Target: electron affinity of 5.563 eV, tolerance 0.060 eV. Candidates: 9 sheets that contain sulfur. Method: LDA. Program: VASP 6.6.1. Calculations are made one candidate at a time. The geometries are those obtained from an earlier relaxation with PBE+D3(BJ).

Values of band gap for all candidates are available from earlier calculations and are given in the table.

```
candidate	form	band gap (eV)
GaInS2	2 layers	1.384
TiSn4S10	2 layers	0.490
HfSn2SeS5	2 layers	0.377
Hf2TiSnS8	single layer	0.538
GaInSeS	4 layers	0.682
GaS	turned 180°, S over a hollow	1.904
HfSnS4	single layer	0.169
PtSnSe2S2	3 layers	0.313
ZrSn2S6	single layer	0.823
```

For sheets that contain sulfur, earlier results indicate that band gap and electron affinity mostly move in opposite directions: a larger band gap goes with a smaller electron affinity. This relation is used to select candidates. Candidate 1: HfSnS4. Calculated electron affinity: 6.521 eV. Above target. Selecting a larger band gap: ZrSn2S6, band gap 0.823 eV, result 5.932 eV. From a linear estimate, the target corresponds to a band gap near 1.233 eV. GaInS2, with 1.384 eV, is the nearest remaining choice and gives 4.732 eV. The search ends here without a candidate. According to the rule that guided it and the values computed so far, the wanted crystal would have a band gap from 0.823 eV to 1.384 eV, and none of the candidates not yet computed lies in that interval. Of the crystals computed, ZrSn2S6 came closest, at 5.932 eV.